This brief looks for the biaxial strain in the (001) plane at which Si3Ge2Sn3C4 (Cm) has a mean nearest-neighbour distance of 2.055 Å, to within 0.001 Å. The calculations use PET-OMAD-S and are run with UPET. For reference, the available settings are 0, +1, +2 and +3 %, and no others.

A first run is made at 0 %. The result is 2.049 Å.

A value that is too low calls for a change of setting, and stretching a crystal usually moves its atoms apart. The next choice is +1 %, with a result of 2.055 Å. This falls within the tolerance, so the search is complete.